Among 11 crystals that contain cerium, the search looks for one whose net spin moment per atom comes to 0.18 μB, give or take 0.01 μB, calculating candidates one by one with LDA in FLEUR. Before these calculations, the crystal structures had been relaxed with a different method, PBEsol. For every candidate, the density of states near the Fermi level is known from previous calculations, as the following table shows.

```
candidate          structure  DOS within 0.2 eV of the Fermi level (states/eV per atom)
CeIn3Cd2Rh             P-4m2                                                        1.2
CeGaO3      cubic perovskite                                                        2.0
Ce2AsICl2               P4mm                                                        3.7
Ce2CuO4               I4/mmm                                                        1.6
CeIn3Hg2Rh             P-4m2                                                        1.2
CeAl4                 I4/mmm                                                        1.5
CeGa2Ni2              I4/mmm                                                        1.6
CeAu2Si2              I4/mmm                                                        1.8
Rb3CeF6                Fm-3m                                                        0.5
LaCeMg2              Heusler                                                        3.4
CePt                    Cmcm                                                        3.1
```

Earlier results for crystals that contain cerium offer a useful guide: among them, a higher density of states near the Fermi level mostly goes with a larger net spin moment per atom. That pattern shapes the choice of which candidate to try. The calculation begins with CeGa2Ni2 and returns 0.07 μB. That is too low, so the next candidate should have a higher density of states near the Fermi level: LaCeMg2, with 3.4 states/eV per atom. It gives 0.23 μB. A straight line through the last two results puts the target at a density of states near the Fermi level of about 2.8 states/eV per atom. Of the crystals left, CePt comes closest with 3.1 states/eV per atom, and it gives 0.18 μB. With that, the target of 0.18 μB is met within the tolerance, and the search has found its crystal after three runs.